Goal: a uniaxial stress of -7.820 GPa for SrTi2PbO6 (P4mm), within 0.800 GPa, by choosing the strain along [110] under uniaxial stress. Method: PBEsol, run in VASP. Only the settings -3, -1.5, +1.5 and +3 % are open to us.

The starting point is +3 %. There the value is 7.359 GPa. At this point the value is too high. A known fact helps here: more stretching needs more tensile stress. It points the search toward -1.5 %. The value for -1.5 % is -3.863 GPa. Fitting a straight line to the last two runs gives about -3.1 %. So the next run is at -3 %. It gives -7.765 GPa. That result is close enough to the target of -7.820 GPa. The search stops here.